## The biaxial strain in the (001) plane at which Fe5Ni4Pt3 (Pm) reaches a target volume per atom

The aim of this experiment is to find the biaxial strain in the (001) plane at which Fe5Ni4Pt3 (Pm) has a volume per atom of 12.578 Å³, with a tolerance of 0.040 Å³. The runs use MACE-MPA-0 in MACE. Calculations are available only at the following settings: -2.4, -1.2, 0, +1.2 and +2.4 %.

The first run, at 0 %, gives 12.784 Å³. The present result is too high, and stretching a crystal usually gives it more volume. This points to -1.2 % as the next setting. There the value comes out at 12.604 Å³. The result lies close enough to the target of 12.578 Å³, and the search stops after two runs.